Finding a crystal with a set net spin moment per atom among crystals that contain scandium

Which of 12 crystals that contain scandium has a net spin moment per atom of 3.53 μB, to within 0.03 μB? We calculate the net spin moment per atom with LDA in VASP, one candidate at a time.

We start from values of density of states near the Fermi level that were already calculated for every candidate:

| candidate | DOS within 0.2 eV of the Fermi level (states/eV per atom) |
|---|---|
| Ca2ScRuO6 (Fm-3m) | 0.505 |
| Sr2ScRuO6 (Fm-3m) | 0.506 |
| ScFe2BiO6 (R3) | 0.550 |
| La2ScRuO6 (Fm-3m) | 0.435 |
| EuScAl8 (C2/m) | 0.533 |
| La2ScFeO6 (P4/mmm) | 0.367 |
| ScTa2Fe (P4/mmm) | 1.046 |
| ScTiO3 (R3c) | 0.675 |
| GdSc (CsCl type) | 1.477 |
| La2ScV (Pmm2) | 1.347 |
| Ba2ScRuO6 (Fm-3m) | 0.503 |
| La2ScCr (Pmm2) | 1.330 |

For crystals that contain scandium, earlier results suggest that density of states near the Fermi level and net spin moment per atom mostly rise together. A candidate with a higher density of states near the Fermi level is therefore likely to have a larger net spin moment per atom, and we choose accordingly. We begin with ScTiO3, for which the calculation gives 0.05 μB. Since we are below the target, we choose a crystal with a higher density of states near the Fermi level. GdSc, at 1.477 states/eV per atom, gives 3.55 μB. That is close enough to the target of 3.53 μB, so this crystal is our answer.